# Pressure needed for a given band gap of CsPbI3 (cubic perovskite)

This search looks for the pressure at which CsPbI3 (cubic perovskite) has a band gap of 1.236 eV, within 0.040 eV. Each run uses HSE06@PBE in GPAW. Before these calculations, all structures had been relaxed with PBE. Runs are available only at 0, 1, 2, 3 and 4 GPa.

The first run, at 1 GPa, gives 1.641 eV.

The value is above the target. The direction is not yet known. A second run at 0 GPa gives 1.863 eV.

A linear estimate from the last two runs puts the target near 2.8 GPa. The closest setting is 3 GPa, which gives 1.255 eV.

This is within the tolerance of the target, so the search stops.